## Finding the biaxial strain in the (001) plane that gives Ba2TiSnO6 (P4/mmm) its wanted minimum direct gap

The aim is to find the biaxial strain in the (001) plane at which Ba2TiSnO6 (P4/mmm) attains a minimum direct gap of 2.71 eV, to within 0.02 eV. Calculations with PBE in CP2K provide the answer. Runs are available at -3, -2, -1 and 0 % and at no other settings.

The first run, at -3 %, gives 2.82 eV.

With the first run at the edge of the range and its value too high, every remaining candidate lies on one side. The search turns to -1 % and obtains 2.61 eV.

The linear estimate from the last two runs points to about -2.0 %. We run the nearest available setting, -2 %, and obtain 2.72 eV.

This is within the tolerance of the target value, so the search ends.